Selecting among crystals that contain oxygen by density

We screened 9 crystals that contain oxygen for a density of 7.93 g/cm³, within 0.20 g/cm³, by calculating one candidate at a time with PET-OMat-S in UPET 0.3.1. For all candidates, the mean atomic mass was available beforehand and is listed below.

\begin{tabular}{lrr}
\hline
candidate & structure & mean atomic mass (u) \\
\hline
NbVIr2O8 & Pm & 54.7 \\
NaInO & P4/mmm & 51.3 \\
LuFeCoO4 & R3m & 50.5 \\
SrHfCO & R3m & 73.5 \\
ZnCdMo2O8 & P2 & 41.5 \\
ZrTiPb2O6 & P4mm & 64.9 \\
CrSe2O6 & P2\_1/c & 34.0 \\
Sr2ZrHfO6 & I4/m & 54.1 \\
BeO & zinc blende & 12.5 \\
\hline
\end{tabular}

Earlier results for crystals that contain oxygen showed that those with a higher mean atomic mass mostly had a higher density. This trend guided the choice of candidates.

We began with ZrTiPb2O6, which gave 7.57 g/cm³. This result was too low, so a crystal with a higher mean atomic mass was taken next: SrHfCO, with 73.5 u, gave 8.06 g/cm³. This value fell within the tolerance, so the crystal was accepted and the search was concluded.